**Finding the pressure that gives MoSi2 (I4/mmm) a target lattice parameter c**

At which pressure does the lattice parameter c of MoSi2 (I4/mmm) reach 7.7877 Å, within 0.0030 Å? You answer this with PBEsol calculations in GPAW. For this task, you pick your runs from 0, 1.5, 3, 4.5 and 6 GPa and from nothing else.

The first run, at 0 GPa, gives 7.8303 Å. So far the result is too high. We know that pressure usually shortens the lattice parameters. This tells us which side to search, and the next run uses 1.5 GPa, which gives 7.8150 Å. A linear estimate from the last two runs points to about 4.2 GPa. You take the closest setting, 4.5 GPa, and get 7.7859 Å. That meets the target within the tolerance. The search ends here, after three runs.